Question: at which pressure does the volume per atom of InCu2Ag (F-43m) reach 14.745 Å³, within 0.040 Å³? Calculations with r2SCAN in the unnamed plane-wave code answer it. We can run at 0, 2, 4, 6 and 8 GPa only.

The search starts at 0 GPa, which gives 15.444 Å³. The value so far is too high. Since pressure lowers the volume per atom, the next run uses 2 GPa, which gives 15.188 Å³.

Drawing a straight line through the last two results puts the target near 5.5 GPa. The closest available setting is 6 GPa, which gives 14.746 Å³. With this result inside the tolerance, the search is complete.

The runs described above are listed below in the order they were made.

| pressure (GPa) | volume per atom (Å³) |
|---|---|
| 0 | 15.444 |
| 2 | 15.188 |
| 6 | 14.746 |